Selecting from films with (100) faces that contain fluorine by surface energy

Our target is a surface energy of 0.486 J/m², with a tolerance of 0.020 J/m², somewhere among 10 films with (100) faces that contain fluorine. We calculate the candidates one by one with PBEsol in Quantum ESPRESSO.

The table below lists the mean nearest-neighbour distance of every candidate, as known from earlier calculations.

```
candidate     crystal structure    film  mean nearest-neighbour distance (Å)
SrBrF(100)               P4/nmm   4.2 Å                                 2.62
Al4N3F3(100)                 C2  16.2 Å                                 1.86
CoF2(100)                rutile   9.2 Å                                 1.96
Cs2IF(100)               P4/mbm  13.1 Å                                 3.04
PdF2(100)              P4_2/mnm   7.2 Å                                 2.10
Cd2HgF6(100)               Immm   7.7 Å                                 2.30
ZnCdF4(100)                Cmmm  13.9 Å                                 2.05
YTeF(100)                P4/nmm  12.2 Å                                 2.52
NaMgF3(100)                Pnma  11.0 Å                                 2.01
LaTeF(100)               P4/nmm   4.3 Å                                 2.70
```

The search is guided by a trend seen in earlier results for films with (100) faces that contain fluorine. Those with a larger mean nearest-neighbour distance mostly have a lower surface energy.

For the first candidate, ZnCdF4(100), the calculation gives 0.519 J/m².

The result is above the target. We move to a crystal with a larger mean nearest-neighbour distance, PdF2(100) at 2.10 Å, and obtain 0.488 J/m².

This crystal therefore meets the target of 0.486 J/m², and the search is complete after two runs.